This search looked for a density of 5.69 g/cm³, within 0.10 g/cm³, among 11 crystals of space group P4/mmm that contain oxygen. The density was computed candidate by candidate with r2SCAN in the unnamed code. For all candidates, the mean atomic mass was known beforehand:

```
candidate	mean atomic mass (u)
Re3MoO12	52.9
Ba3TaPb2O9	76.8
ZrHfO4	55.6
Ca2TiNbO6	31.7
BaZrGa2O6	46.4
CrReO6	41.8
Ba2YCu3O6	54.2
Ba2NbAlO6	49.1
V2NO	33.0
BaSc2ZrO6	41.4
LiInO	45.9
```

Among crystals of space group P4/mmm that contain oxygen, a higher mean atomic mass had mostly gone with a higher density in earlier results. The search used this as a guide, within crystals of space group P4/mmm that contain oxygen only.

For BaZrGa2O6, the first candidate, the result was 6.82 g/cm³. The result lay above the target. The next candidate, Ca2TiNbO6, had a lower mean atomic mass (31.7 u) and gave 4.33 g/cm³. A straight line through the last two results put the target at a mean atomic mass of about 39.7 u. Of the remaining candidates, BaSc2ZrO6 came nearest (41.4 u) and gave 5.34 g/cm³. From the last two points, a straight line gave about 44.8 u for the mean atomic mass at the target. LiInO, with 45.9 u, was nearest among those left and gave 5.74 g/cm³. It matched 5.69 g/cm³ within the tolerance, which identified it as the crystal looked for. The search took four runs.